This page tracks a search: what strain along [001] under uniaxial stress brings the mean nearest-neighbour distance of CaB6 (Pm-3m) to 1.8331 Å, to within 0.0008 Å? The calculations use LDA in CP2K. We can run the calculations only at -2.25, -1.5, -0.75 and 0 %.

The first run, at 0 %, gives 1.8449 Å.

So far the result is too high. We know that stretching a crystal usually moves its atoms apart, so the next run uses -1.5 % and gives 1.8334 Å. With this result inside the tolerance, the search is complete.